Which biaxial strain in the (001) plane gives PbTiO3 (I4/m) a density of 6.724 g/cm³? We accept results within 0.010 g/cm³. The calculations use VASP with PBEsol. We can only run the calculation at 0, +0.75, +1.5 and +2.25 %. No other settings are available.

Our first calculation is at +0.75 %. It yields 6.877 g/cm³. With the value too high, and knowing that stretching a crystal usually lowers its density, we choose +2.25 %. This run gives 6.725 g/cm³. The value matches 6.724 g/cm³ within the tolerance, and no further run is needed.